### The share of Na replaced by Li at which Na2CO3 (P6_3/mmc) reaches the target lattice parameter a

The aim is to find the share of Na replaced by Li at which Na2CO3 (P6_3/mmc) has a lattice parameter a of 5.087 Å, to within 0.020 Å. Each run uses PBEsol in CP2K. The accessible settings are limited to 0, 25, 50, 75 and 100 %.

The first run, at 0 %, gives 5.241 Å.
A value too high at the extreme setting leaves settings on one side only. Of these, 25 % comes next. Its result is 5.167 Å.
By a linear estimate from the two most recent runs, the target lies at about 52 %. At 50 %, the nearest available setting, the result is 5.080 Å.
This meets the tolerance. The search is complete.

The following table summarises each run in turn, from first to last.

| share replaced (%) | a (Å) |
|---|---|
| 0 | 5.241 |
| 25 | 5.167 |
| 50 | 5.080 |